We want the pressure at which PdPtSiGe (Pm) has a lattice parameter c of 6.068 Å, to within 0.006 Å. The runs use PET-OMAD-S in UPET. The available settings are 0, 2.5, 5, 7.5 and 10 GPa. There are no runs at any other setting.

The first run is at 0 GPa and gives 6.081 Å.

The value so far is too high. Since pressure usually shortens the lattice parameters, the next setting to try is 5 GPa, on the side that this points to. It gives 6.020 Å.

Between 0 GPa and 5 GPa the result crosses the target. So 2.5 GPa next, giving 6.049 Å.

The results for 0 GPa and 2.5 GPa, two neighbouring settings, lie on either side of 6.068 Å. Neither is within the tolerance. Closest is 0 GPa, at 6.081 Å. Joining the two results with a straight line, the target is reached at about 1.0 GPa.